## Effect of biaxial strain in the (11-20) plane on the volume per atom of AlGaAsP (R3m)

The target is a volume per atom of 22.41 Å³ for AlGaAsP (R3m), within 0.03 Å³. To find the biaxial strain in the (11-20) plane that gives it, runs with GFN1-xTB in tblite were made. Runs are restricted to -1, -0.5, 0, +0.5 and +1 %, and no intermediate settings can be computed.

With the first setting, 0 %, the value is 22.25 Å³. So far the value is too low. Since stretching a crystal usually gives it more volume, the next setting lies on the side that corrects this, and +1 % gives 22.56 Å³. Drawing a straight line through the last two results puts the target near +0.52 %, so the next run is at +0.5 %. It gives 22.40 Å³. This lies within the tolerance, and the search ends here.